# Finding the thickness of a film with (100) faces for a target ionisation energy in GeO2 (rutile)

Target: an ionisation energy of 8.386 eV ± 0.020 eV for GeO2 (rutile), by adjusting the thickness of a film with (100) faces. Calculations: PBEsol, the unnamed code. Only the settings 4.4, 8.9, 13.3 and 17.7 Å are available for runs.

At 13.3 Å, the calculation gives 8.288 eV.

The result lies below the target. To find the direction, a second run at 8.9 Å follows, giving 8.397 eV. That is close enough to the target of 8.386 eV, and no further runs are needed.